# Worked solution: matching the volume per atom of PtMo3 (Pm-3n) by choice of strain along [111] under uniaxial stress

Problem: at which strain along [111] under uniaxial stress does the volume per atom of PtMo3 (Pm-3n) reach 15.954 Å³, within 0.006 Å³? I answer this with EAM calculations in LAMMPS. For the calculations, I am limited to -2.4, -1.6, -0.8 and 0 %.

Starting at 0 %, I get 16.035 Å³.

The result is too high. I know that stretching a crystal usually gives it more volume, so the next setting is -1.6 %. It gives 15.954 Å³.

With this I have met the target of 15.954 Å³ after two runs.